Matching a wanted density of states near the Fermi level within a set of crystals of space group Cm that contain sulfur

The target is a density of states near the Fermi level of 0.456 states/eV per atom, within 0.010 states/eV per atom. There are 12 crystals of space group Cm that contain sulfur to choose from. Each is calculated in turn with PBE+D3(BJ) in GPAW.

The table below shows the volume per atom for each candidate. The values come from earlier calculations.

| candidate | volume per atom (Å³) |
|---|---|
| HfMoS4 | 18.757 |
| VWS4 | 16.704 |
| Pt3Se5S | 19.389 |
| Ta3TeS5 | 20.637 |
| ReW2S6 | 17.088 |
| ZrHfNbS6 | 20.331 |
| ReWS4 | 17.135 |
| ReMoS4 | 17.007 |
| TiSnSe3S | 22.854 |
| ZrHfTaS6 | 20.441 |
| NbAsS4 | 19.958 |
| Hf3Te3Se2S | 26.027 |

Among crystals of space group Cm that contain sulfur, a larger volume per atom mostly goes with a lower density of states near the Fermi level. This follows from earlier results and guides the search.

1. The first candidate is ZrHfNbS6. Its density of states near the Fermi level comes out at 0.335 states/eV per atom.
2. This is too low, so the next candidate has a smaller volume per atom: ReWS4, with 17.135 Å³. It gives 0.430 states/eV per atom.
3. Too low. A crystal with a smaller volume per atom is next. VWS4 has 16.704 Å³ and gives 0.479 states/eV per atom.
4. Since the value is too high, we move to a larger volume per atom. The candidate is ReW2S6 (17.088 Å³), which gives 0.454 states/eV per atom.

This matches the target of 0.456 states/eV per atom. The search stops with this crystal.